### Choosing strain along [0001] under uniaxial stress to set the transverse strain of GaCuSeS (P3m1)

Question: what strain along [0001] under uniaxial stress gives GaCuSeS (P3m1) a transverse strain of -0.21 %, within 0.04 %? The runs below use PET-MAD-S 1.6 as implemented in UPET. The settings I can compute are limited to -1.5, -0.75, +0.75 and +1.5 %.

My first run is at -1.5 %. It gives 0.40 %.

Result so far: too high. It is known that a crystal that is stretched in one direction usually shrinks across it, which points to +0.75 %. That run gives -0.22 %.

This meets the target within the tolerance, which ends the search after two runs.

An interpolation between the runs places exactly -0.21 % near +0.714 %.